The aim is to find the biaxial strain in the (0001) plane at which the mean nearest-neighbour distance of Y2Sc5N7 (R-3m) equals 2.262 Å to within 0.001 Å. Calculations were performed with PBEsol in VASP. The computed settings are restricted to -2.25, -1.5, -0.75 and 0 %.

The initial calculation at 0 % yields 2.280 Å.

It is known that stretching a crystal usually moves its atoms apart. As the value so far is too high, the next run used -1.5 % and yielded 2.262 Å.

The deviation from the target of 2.262 Å is within the tolerance, and the search ends after two runs.